The aim of this search is to find the pressure at which the volume per atom of InAuPd2 (Heusler) reaches 15.647 Å³, within 0.040 Å³. Each run is an LDA calculation in GPAW 26.7.0. Only the settings 0, 2.5, 5 and 10 GPa can be computed.

Starting at 0 GPa, the calculation returns 15.935 Å³. So far the value is too high. It is known that pressure lowers the volume per atom, and this points to 5 GPa as the next setting. The run there returns 15.533 Å³. The last two results define a straight line that reaches the target at about 3.6 GPa. Since the closest setting available is 2.5 GPa, the next run uses it and gives 15.726 Å³. The search ends without a setting inside the tolerance. Between 2.5 GPa and 5 GPa, two adjacent settings, the result passes through 15.647 Å³, yet neither run is close enough. The nearer one is 2.5 GPa, giving 15.726 Å³, and a linear estimate puts the target at roughly 3.5 GPa.